## The density of states near the Fermi level of crystals of space group R-3m that contain molybdenum and the search for a target value

The task was to find which of 9 crystals of space group R-3m that contain molybdenum had a density of states near the Fermi level of 0.48 states/eV per atom, within 0.02 states/eV per atom. The density of states near the Fermi level was calculated with PBEsol in VASP 6.6.1 for one candidate at a time.

Earlier calculations had given the mean nearest-neighbour distance for each candidate, as shown in the following table.

| candidate | mean nearest-neighbour distance (Å) |
|---|---|
| V3Mo2 | 2.5880 |
| TiMo4N5 | 2.1221 |
| AlMoN2 | 2.0412 |
| Zr2Mo2C3N | 2.2137 |
| Zr3Mo2N5 | 2.2123 |
| TaAlW2Mo4 | 2.6989 |
| LiMoO2 | 2.0646 |
| Ta4CoRuMo2 | 2.6965 |
| W2Mo3 | 2.6915 |

For crystals of space group R-3m that contain molybdenum, earlier results had shown that a larger mean nearest-neighbour distance mostly went with a higher density of states near the Fermi level. The next candidate was chosen with this in mind.

1. First, LiMoO2 was calculated, giving a density of states near the Fermi level of 0.25 states/eV per atom.
2. To bring the value up, a candidate with a larger mean nearest-neighbour distance was needed. The choice was Zr3Mo2N5, at 2.2123 Å, and its result was 0.49 states/eV per atom.

This was the crystal that was being looked for, so the search ended.